Matching a desired minimum direct gap within a set of crystals of three elements

The question here is which of 12 crystals of three elements has a minimum direct gap of 2.428 eV, within 0.100 eV. The minimum direct gap is calculated with PBEsol+D3 in GPAW, one candidate at a time. All structures were first relaxed with r2SCAN+D3(BJ) and then used as they were. The mean atomic mass of each candidate is already known and is listed below.

| candidate | mean atomic mass (u) |
|---|---|
| AlBN2 (Pmm2) | 16 |
| Bi3SbTe6 (Cm) | 151 |
| ZnPS3 (C2/m) | 39 |
| CdPbTe2 (R3m) | 144 |
| GeSn2Se6 (C2/m) | 87 |
| H16Se2C11 (P-1) | 11 |
| BiTeBr (Pnma) | 139 |
| ZnSnO2 (P4mm) | 54 |
| SnPbAs2 (R3m) | 119 |
| BiBrO (Pnma) | 102 |
| H16C11O2 (P-1) | 6 |
| BiTeI (P6_3mc) | 154 |

Earlier results help here. Among crystals of three elements, those whose mean atomic mass is higher mostly have a minimum direct gap that is smaller, and this guides the choice.

1. The first candidate is SnPbAs2, and its minimum direct gap comes out as 0.312 eV.
2. That falls short, so a crystal with a lower mean atomic mass is next. For H16C11O2, with a mean atomic mass of 6 u, we find 2.855 eV.
3. A linear estimate from the last two results suggests a mean atomic mass near 25 u. The closest remaining candidate is AlBN2, at 16 u, which yields 2.397 eV.

That settles the search: this crystal is the one that was looked for.